Among 10 crystals that contain silicon, one with a band gap of 3.10 eV (tolerance 0.30 eV) is sought. Each candidate is calculated separately, HSE06 in the unnamed code. Geometry relaxation was done separately, with PBEsol.

The table lists the mean atomic mass, known beforehand, for each candidate.

| candidate | mean atomic mass (u) |
|---|---|
| PdMoSi2 (P2_1) | 64.64 |
| SiSnC2 (Cm) | 42.70 |
| Si3N4 (P31c) | 20.04 |
| SiO2 (P3_121) | 20.03 |
| Y2Si2O7 (C2/m) | 31.45 |
| Si7C (Pmm2) | 26.08 |
| Si4GeSn (P-1) | 50.61 |
| Rb2Ag2SiGeO6 (C2) | 48.62 |
| Mn3Si (P6_3/mmc) | 48.22 |
| Co2ReSi (Heusler) | 83.04 |

In earlier results for crystals that contain silicon, mean atomic mass and band gap mostly move in opposite directions: a higher mean atomic mass goes with a smaller band gap. The next candidate is chosen on that basis. Starting with Si3N4: 6.11 eV. Above target. Next is SiSnC2, with a higher mean atomic mass of 42.70 u: 3.22 eV. This crystal matches the target within the tolerance, which ends the search after two runs.